A search over crystals that contain hafnium for a chosen value of mean nearest-neighbour distance

We have 13 crystals that contain hafnium and want one with a mean nearest-neighbour distance of 1.9677 Å, allowing 0.0300 Å. Calculations with SevenNet-l3i5 in SevenNet 0.13.0 are made for one candidate at a time. The table below lists the mean atomic mass of each candidate, which is already known.

```
candidate              mean atomic mass (u)
HfWMo2N4 (C2/m)                        76.3
Ba2ScHfO6 (Fm-3m)                      59.4
ZrHf3N2 (Immm)                        109.1
HfNbMo2N4 (P3m1)                       64.9
Zr2Hf2C3N (R-3m)                       73.7
Hf2V2Si3Ge (Pm)                        77.0
HfTiF6 (Fm-3m)                         42.5
HfSe2 (I4_1/amd)                      112.1
Mg2HfGeO6 (R3)                         39.6
HfCoSb (half-Heusler)                 119.7
Ba2HfPbO6 (Fm-3m)                      75.6
Zr2HfSiO8 (Pmm2)                       43.1
Sr2HfTiO6 (Fm-3m)                      49.8
```

Earlier results for crystals that contain hafnium show that those with a higher mean atomic mass mostly have a larger mean nearest-neighbour distance. We use this to guide the choice. We begin with Hf2V2Si3Ge, for which the calculation gives 2.5021 Å. The result is above the target. We therefore try Mg2HfGeO6, with a lower mean atomic mass of 39.6 u, and obtain 1.9767 Å. The search is finished, since this crystal comes close enough to 1.9677 Å. It took two runs.